Finding the strain along [100] under uniaxial stress that gives Si2GeC (Cm) a chosen uniaxial stress

Which strain along [100] under uniaxial stress gives Si2GeC (Cm) a uniaxial stress of -2.2 GPa? The tolerance is 0.5 GPa. Runs with PET-OMAD-S in UPET settle this. Each run must use one of the settings -2.4, -1.2, +1.2 and +2.4 %.

At +1.2 % the result is 2.1 GPa. It is known that more stretching needs more tensile stress. The value reached so far is too high. The next run therefore uses -2.4 %. Its result is -4.9 GPa. The last two runs define a straight line. It meets the target at about -1.0 %. At -1.2 %, the nearest setting, the value is -2.5 GPa. The target is met at -1.2 %. The value there is -2.5 GPa. The search used three runs.